**Going through crystals of space group P1 for one with the wanted band gap**

Task: among 12 crystals of space group P1, find one with a band gap of 2.6 eV to within 0.1 eV. Candidates are calculated one after another with PBE in GPAW 26.7.0. The structures used here were relaxed with PBEsol first.

Here is the mean atomic mass for every candidate, known before the search:

\begin{tabular}{lr}
\hline
candidate & mean atomic mass (u) \\
\hline
Si10Ge5Sn & 48 \\
Sc2GeTe2Se2 & 82 \\
AlGaIn2Te6 & 109 \\
AlGaIn2Se6 & 80 \\
Zr2HfSi3N8 & 40 \\
KNaGa2O4 & 33 \\
AlGaIn2S6 & 52 \\
Al12BiSb2As3P6 & 49 \\
AuPtGe2Sn6 & 125 \\
Y2TaNbO8 & 48 \\
Al2GaInSb4 & 91 \\
SiGeC2O8 & 21 \\
\hline
\end{tabular}

Among crystals of space group P1, a higher mean atomic mass mostly goes with a smaller band gap in earlier results. We use that to guide the choice. Run 1 is KNaGa2O4, and the band gap comes out as 3.1 eV. Since the value exceeds the target, the next candidate is Zr2HfSi3N8, whose mean atomic mass is higher at 40 u. Its result is 2.6 eV. That settles it: this is the crystal we were looking for.